Using UPET with PET-MAD-S 1.6, we change the pressure for Ga4AsP3 (Amm2) until its volume per atom lies within 0.1 Å³ of 20.4 Å³. Only 0, 1.5, 3 and 6 GPa are available as settings for the runs.

Starting point: 3 GPa, giving 20.1 Å³.

The current result is too low. Because pressure lowers the volume per atom, the step goes to 0 GPa. It gives 20.8 Å³.

A linear estimate based on the last two runs gives about 1.7 GPa. The closest setting available is 1.5 GPa, with 20.4 Å³.

That meets the target 20.4 Å³ within the tolerance. Search complete after three runs.

Below are the runs described above, in order of execution.

```
pressure (GPa)  volume per atom (Å³)
3                               20.1
0                               20.8
1.5                             20.4
```